Locating a crystal with a chosen transverse speed of sound among crystals with the rock-salt structure

We look for a crystal among 14 crystals with the rock-salt structure whose transverse speed of sound is 2.18 km/s, to within 0.10 km/s. Each candidate is calculated separately with PBEsol, using GPAW. The following table gives, for each candidate, the mean nearest-neighbour distance as found in earlier calculations.

| candidate | mean nearest-neighbour distance (Å) |
|---|---|
| CaSe | 2.9379 |
| ZrP | 2.6166 |
| ScSb | 2.8985 |
| YN | 2.4241 |
| GaTe | 2.8998 |
| NaCl | 2.7944 |
| GeTe | 2.9481 |
| MgO | 2.1090 |
| LaS | 2.9044 |
| CdO | 2.3432 |
| ScN | 2.2323 |
| TaC | 2.2216 |
| CaS | 2.8204 |
| KCl | 3.1149 |

To guide the choice, we rely on a trend seen in earlier results for crystals with the rock-salt structure: where the mean nearest-neighbour distance is larger, the transverse speed of sound is mostly lower. For ZrP, the first candidate, the transverse speed of sound is 3.87 km/s. That is too high, so a crystal with a larger mean nearest-neighbour distance is next: GeTe, with a mean nearest-neighbour distance of 2.9481 Å. It gives 2.69 km/s. The last two results, on a straight line, point to a mean nearest-neighbour distance of roughly 3.0914 Å. Among those left, KCl is closest (3.1149 Å). Result: 2.23 km/s. This crystal is therefore the one we were looking for, and the search ends after three runs.